Which of the crystals of space group Imm2 reaches the wanted minimum direct gap?

Which of 10 crystals of space group Imm2 has a minimum direct gap of 0.862 eV, within 0.030 eV? We calculate the minimum direct gap one candidate at a time with LDA (VWN) in FLEUR. We take the structures from an earlier relaxation with PBEsol.

Below, each candidate comes with its known mean atomic mass.

```json
[
  {"candidate": "YScGaN3", "mean atomic mass (u)": 41},
  {"candidate": "AlIn2AsP2", "mean atomic mass (u)": 66},
  {"candidate": "ZnCd2SeS2", "mean atomic mass (u)": 72},
  {"candidate": "MgCd2SeS2", "mean atomic mass (u)": 65},
  {"candidate": "YScInN3", "mean atomic mass (u)": 48},
  {"candidate": "AlB2Sb3", "mean atomic mass (u)": 69},
  {"candidate": "YScAlN3", "mean atomic mass (u)": 34},
  {"candidate": "Al2GaSb3", "mean atomic mass (u)": 81},
  {"candidate": "AlB2As3", "mean atomic mass (u)": 46},
  {"candidate": "TaNbN2", "mean atomic mass (u)": 75}
]
```

We choose candidates using a trend from earlier results for crystals of space group Imm2: where the mean atomic mass is higher, the minimum direct gap is mostly smaller.

For MgCd2SeS2, the first candidate, we get 1.341 eV.

We need a lower result, so we take Al2GaSb3, with a higher mean atomic mass of 81 u. The calculation gives 0.756 eV.

From the last two points, a straight line gave about 78 u for the mean atomic mass at the target. TaNbN2, with 75 u, was nearest among those left and gave 0.627 eV.

For TaNbN2, the value goes the wrong way, which shows that the mean atomic mass is not all that counts. We need a higher result, so we take AlIn2AsP2, with a lower mean atomic mass of 66 u. The calculation gives 0.856 eV.

This is the crystal we look for, and no further candidates are needed.